Calculations with SevenNet-l3i5 in SevenNet are used to determine the share of P replaced by As at which the density of ZnGeP2 (I-42d) equals 4.32 g/cm³, within a tolerance of 0.05 g/cm³. The setup permits calculations at 0, 25, 50, 75 and 100 %, and no other values can be chosen.

The first run, at 75 %, gives 4.86 g/cm³. This is too high. Since a single run does not show in which direction to proceed, a second run is made at 50 %. It gives 4.62 g/cm³. From the last two runs, a linear estimate gives about 19 %. The next run is made at 25 %, the setting closest to it, with the result 4.34 g/cm³. This agrees with the target of 4.32 g/cm³ within the tolerance, which concludes the search after three runs.

All of the runs discussed so far are collected in the following table, in the order of execution.

```
share replaced (%)	density (g/cm³)
75	4.86
50	4.62
25	4.34
```